Finding a crystal with the wanted formation energy among crystals that contain copper

The aim is to find, among 12 crystals that contain copper, one whose formation energy is -0.815 eV/atom to within 0.030 eV/atom. Each candidate is calculated in turn with rMS-RPBEl, using VASP. Below is the volume per atom of each candidate, as found in earlier calculations.

| candidate | volume per atom (Å³) |
|---|---|
| InCu2 (cubic Laves) | 14.7 |
| Zr3Al3Cu2Pd (P-62m) | 17.0 |
| Al2Cu (I4/mcm) | 14.7 |
| Zr3Al3Cu2Rh (P-62m) | 16.9 |
| CuAg3 (Cu3Au type) | 15.9 |
| CaCuAs (P6_3/mmc) | 20.5 |
| Cu2Sn (cubic Laves) | 15.3 |
| In2Cu (I4/mcm) | 19.6 |
| Cu2Pt (cubic Laves) | 12.5 |
| Cu2Ag (cubic Laves) | 13.6 |
| CaCuAs (P-62m) | 19.3 |
| Zr3Al3NiCu2 (P-62m) | 16.4 |

In earlier results for crystals that contain copper, the ones whose volume per atom is larger mostly have a formation energy that is lower, so the volume per atom is a useful guide here.

Our first calculation is for In2Cu and gives -0.023 eV/atom. The value lies above the target, and CaCuAs (P6_3/mmc), whose volume per atom of 20.5 Å³ is larger, is tried next. The result is -0.802 eV/atom. That matches the target of -0.815 eV/atom, and the search ends after two runs.